### Finding the strain along [001] under uniaxial stress at which LaTiAlSnO6 (F-43m) reaches a target band gap

For LaTiAlSnO6 (F-43m), the aim is to find the strain along [001] under uniaxial stress at which the band gap comes to 1.58 eV, within 0.02 eV, using PBEsol calculations in VASP. Only the settings -3.6, -2.4, -1.2 and 0 % were available for the runs.

A first run is made at 0 % and gives 1.93 eV. A value that is too high at an end of the range leaves just one direction to go. So the search moves to -1.2 %. This run gives 1.83 eV. A straight line through the last two runs reaches the target at about -4.2 %. The nearest available setting is -3.6 %, and it gives 1.59 eV. The search is complete after three runs, since -3.6 % gives 1.59 eV, which meets the target.